## Finding the biaxial strain in the (0001) plane at which WMo7N8 (P3m1) reaches a set density of states near the Fermi level

The aim is to find the biaxial strain in the (0001) plane at which WMo7N8 (P3m1) has a density of states near the Fermi level of 0.403 states/eV per atom, to within 0.005 states/eV per atom. The runs use AM05 in VASP 6.6.1. Before these calculations, the structures were relaxed with PBE. The settings available for the runs are -4.5, -3, -1.5 and 0 %, and no others.

The search opens with a run at -4.5 %, which gives 0.505 states/eV per atom. The value from the first run, made at the extreme setting, is too high. With only one direction left, we take -1.5 % next. The result is 0.423 states/eV per atom. The step helped but was too small. A run further along, at 0 %, gives 0.405 states/eV per atom. The value lies within the tolerance of the target, so no further runs are needed.